Search among 8 sheets that contain oxygen for one with an ionisation energy of 7.5 eV, with a tolerance of 0.1 eV. The ionisation energy of each candidate is calculated in turn, with HSE06 in VASP. Before these calculations, all crystal structures had been relaxed with LDA. Earlier calculations already give the band gap of every candidate, listed below.

| candidate | band gap (eV) |
|---|---|
| TiO2 | 4.45 |
| PbO | 3.67 |
| ZnO | 2.25 |
| ZrSnO4 | 4.45 |
| CrClO | 3.43 |
| SnO | 3.23 |
| ZrO2 | 6.37 |
| MgO | 4.30 |

Guiding the choice: in earlier results for sheets that contain oxygen, those with a larger band gap mostly had a higher ionisation energy.

1. A first calculation on TiO2 returns 9.4 eV.
2. With the value too high, CrClO comes next for its smaller band gap of 3.43 eV, and it gives 7.4 eV.

Found it. This crystal meets the tolerance after two runs.